Using PBEsol in VASP, we look for the biaxial strain in the (100) plane at which RuWMoO8 (Cm) has a strain normal to the plane of −0.4 %, give or take 0.1 %. The workflow can run calculations only at -1.5, -0.75, +0.75 and +1.5 %.

The first run, at +1.5 %, gives −0.8 %. So far the result is too low, and a crystal that is stretched in a plane usually gets thinner across it. The search therefore moves to −0.75 %, on the side that corrects this, and obtains 0.5 %. The linear estimate from the last two runs is about +0.81 %, so the next run is at +0.75 %, the nearest available setting. It gives −0.4 %. That is close enough to −0.4 % to fall within the tolerance, and the search stops after three runs.

The following table gives each run from the steps above, in the order in which they were made.

```
strain (%)  normal strain (%)
1.5                      −0.8
−0.75                     0.5
0.75                     −0.4
```